Which of 12 crystals of space group I4/m has a bulk modulus of 222.48 GPa, within 9.00 GPa? The bulk modulus is calculated for one candidate at a time with PBEsol in VASP 6.6.1. From earlier calculations, the volume per atom values are as follows.

| candidate | volume per atom (Å³) |
|---|---|
| Sc4GaN5 | 10.905 |
| Ga2Te5 | 30.134 |
| Ni4W | 11.273 |
| Ba2CaWO6 | 14.603 |
| Ba2ZrPbO6 | 15.014 |
| Ni4Mo | 11.224 |
| Sr2HfTiO6 | 12.612 |
| Sc4InN5 | 11.474 |
| YAl4N5 | 9.722 |
| B2Te5 | 25.427 |
| YSc4N5 | 11.837 |
| Sc4AlN5 | 10.687 |

Among crystals of space group I4/m, a larger volume per atom mostly goes with a lower bulk modulus, according to earlier results. The search uses this. First calculated: YSc4N5, at 202.44 GPa. This is too low, so the next candidate has a smaller volume per atom: YAl4N5, with 9.722 Å³. It gives 220.85 GPa. It matches the target of 222.48 GPa. Search complete after two runs.